A search was made for the biaxial strain in the (001) plane that brought the volume per atom of WB4 (Immm) to 8.683 Å³, within 0.020 Å³, using calculations with PBEsol in the unnamed code. Runs were possible only at the following settings: -1.5, -0.75, 0, +0.75 and +1.5 %.

The search began at +0.75 %, where the result was 8.567 Å³.

The current value was too low, and because stretching a crystal usually gives it more volume, the search turned to the side this implied. At +1.5 % the result was 8.681 Å³.

The value was within the tolerance, so the search concluded after two runs.